## A crystal with a prescribed maximum zone-centre phonon frequency without LO shift from among crystals of two elements

The question here is which of 12 crystals of two elements has a maximum zone-centre phonon frequency without LO shift of 494.03 cm⁻¹, to within 10.00 cm⁻¹. I calculated the maximum zone-centre phonon frequency without LO shift of the candidates one after another with PBEsol, using the unnamed code. The mean nearest-neighbour distance of every candidate is known from earlier calculations and is given in the following table.

```
candidate         mean nearest-neighbour distance (Å)
V2Pd (P4/nmm)                                  2.5520
WO3 (P4/ncc)                                   1.8258
TiBr2 (fluorite)                               2.8210
Ag5Sn (R32)                                    2.9036
CoS (NiAs type)                                2.2848
Al4W5 (P-3m1)                                  2.6073
FePd (CsCl type)                               2.5988
CuIr3 (P-6m2)                                  2.6465
CoPt (CsCl type)                               2.5721
AgW2 (CdI2 type)                               2.6214
Cr3Si (Pm-3n)                                  2.2984
HfRu (CsCl type)                               2.7796
```

The choice of candidates was guided by earlier results for crystals of two elements, in which a larger mean nearest-neighbour distance was mostly accompanied by a lower maximum zone-centre phonon frequency without LO shift. My first calculation was for FePd, giving 182.81 cm⁻¹. That is too low. Moving to a smaller mean nearest-neighbour distance, I calculated CoS, whose mean nearest-neighbour distance is 2.2848 Å, and found 318.48 cm⁻¹. Drawing a straight line through the two most recent points, I expect the target at a mean nearest-neighbour distance of roughly 1.8785 Å. I therefore calculated WO3, whose mean nearest-neighbour distance of 1.8258 Å is the closest left, and obtained 1058.76 cm⁻¹. After three runs, the search ends without a match. The results so far, together with the rule that guided the search, place the wanted crystal at a mean nearest-neighbour distance between 1.8258 Å and 2.2848 Å, yet none of the untried candidates falls in that interval. The closest value I obtained was 318.48 cm⁻¹, for CoS.